**Selecting a crystal with a target density from crystals of space group Pmn2_1**

The question addressed here is which of 12 crystals of space group Pmn2_1 has a density of 6.2 g/cm³, within 0.2 g/cm³. The density is calculated with SevenNet-l3i5 in SevenNet for one candidate at a time. The search can draw on the mean atomic mass, known for every candidate and set out in the table below.

| candidate | mean atomic mass (u) |
|---|---|
| Zn2SeS | 60.4 |
| TiNiSi2 | 40.7 |
| TiSiO4 | 23.3 |
| ZrNiSi2 | 51.5 |
| ZnSnN2 | 53.0 |
| TaSbO4 | 61.1 |
| CdSO4 | 34.7 |
| ZnCu2SiS4 | 43.6 |
| CoSbS | 70.9 |
| GeSnO4 | 42.6 |
| Pd2SiGe | 78.4 |
| NbMoCN | 53.7 |

For crystals of space group Pmn2_1, earlier results indicate that a higher mean atomic mass mostly comes with a higher density. This relation is used to direct the search.

The first candidate is CdSO4, and its density is calculated to be 4.4 g/cm³. Because the value is below the target, ZnSnN2 is tried next, since its mean atomic mass of 53.0 u is higher. It returns 6.2 g/cm³. It follows that this is the crystal being looked for, found after two runs.